Selection from films that contain tin for a given surface energy

Search among 8 films that contain tin for a surface energy of 0.565 J/m² within 0.030 J/m², calculating one candidate at a time with LDA in Quantum ESPRESSO.

Mean nearest-neighbour distance for each candidate, from earlier calculations:

| candidate | crystal structure | film | mean nearest-neighbour distance (Å) |
|---|---|---|---|
| SnPb4Se5(100) | I4/mmm | 6.4 Å | 2.827 |
| RhSn(001) | P2_13 | 10.2 Å | 2.621 |
| Sn2AsI(11-20) | R-3m | 6.4 Å | 2.878 |
| CdSnO3(0001) | R-3 | 19.7 Å | 2.069 |
| AgAu2Sn(11-20) | P-6m2 | 6.2 Å | 2.708 |
| Si2Ge2SnC(11-20) | P3m1 | 5.6 Å | 2.166 |
| Ag2PdSn(100) | Pmmn | 9.3 Å | 2.736 |
| CuSn(10-10) | NiAs type | 3.5 Å | 2.504 |

For films that contain tin, earlier results link a larger mean nearest-neighbour distance mostly to a lower surface energy, which guides the next choice.

Beginning with CuSn(10-10), the result is 0.910 J/m². This is too high, so a crystal with a larger mean nearest-neighbour distance is taken next: Sn2AsI(11-20), whose mean nearest-neighbour distance is 2.878 Å. It gives 0.513 J/m². The last two results, joined by a straight line, reach the target at a mean nearest-neighbour distance of approximately 2.829 Å. The next candidate is therefore SnPb4Se5(100) (2.827 Å), giving 0.642 J/m². The search ended without a match after three runs. From the results so far and the search rule, the wanted crystal should have a mean nearest-neighbour distance between 2.827 Å and 2.878 Å, but no untried candidate falls in that range. The closest result was that of Sn2AsI(11-20), at 0.513 J/m².